Among 12 crystals that contain yttrium, one with an effective hole mass of 1.148 mₑ within 0.080 mₑ is sought. PBE calculations in SIESTA 5.4.2, one candidate at a time. Each candidate's minimum direct gap is already known from earlier calculations:

| candidate | structure | minimum direct gap (eV) |
|---|---|---|
| YGa2InN4 | Cm | 0.787 |
| Y2ScGaN4 | P-42m | 0.543 |
| YInN2 | P4/nmm | 0.776 |
| YTaPb2O6 | Amm2 | 3.141 |
| Y2InN3 | Immm | 1.407 |
| YSc6InN8 | C2/m | 0.406 |
| CsYSO | Pmm2 | 1.456 |
| YScInN3 | Imm2 | 1.508 |
| Y3ReO8 | Cmcm | 1.849 |
| YAlO3 | Cm | 3.557 |
| LuYV2O8 | I-4m2 | 2.839 |
| LuYF6 | P2/m | 7.259 |

The search is guided by earlier results for crystals that contain yttrium: where the minimum direct gap is larger, the effective hole mass is mostly larger as well.

YAlO3 first. Its effective hole mass comes out as 2.551 mₑ.

The value is above the target, so the next candidate has a smaller minimum direct gap. This is Y2InN3 (1.407 eV), which gives 0.561 mₑ.

A straight line through the last two results puts the target at a minimum direct gap of about 2.041 eV. Nearest among those left is Y3ReO8 (1.849 eV), giving 2.354 mₑ.

Linear estimate for minimum direct gap: about 1.552 eV. Next YScInN3, the nearest remaining at 1.508 eV: 0.637 mₑ.

The results and the search rule point to a minimum direct gap between 1.508 eV and 1.849 eV. No untried candidate falls inside that range, so the search stops here. The closest was YScInN3, at 0.637 mₑ.